For GaFe4Os2Sn (Amm2), the question was at which biaxial strain in the (010) plane its density would equal 12.54 g/cm³, within 0.03 g/cm³. It was answered with PBEsol calculations run in VASP 6.6.1. The settings open to the runs were limited to -2.4, -1.2, 0, +1.2 and +2.4 %.

The first run, at 0 %, gave 12.39 g/cm³.

The value so far was too low. Since stretching a crystal usually lowers its density, the next run used -1.2 %, which gave 12.54 g/cm³. The result matched the target of 12.54 g/cm³ within the tolerance, and no further runs were made.